Search over biaxial strain in the (10-10) plane for Si3Ge (P3m1). Target in-plane stress: 1.51 GPa within 0.40 GPa. Each run is a PET-OMat-S calculation in UPET. The available settings are -2, -1, +1 and +2 %. No others can be run.

The first run is at +2 %. It gives 3.40 GPa.

The result is too high. From physics, more stretching needs more tensile stress. That points to +1 % as the next setting. +1 % gives 1.72 GPa. The target was 1.51 GPa. This result is within the tolerance. No further runs are needed.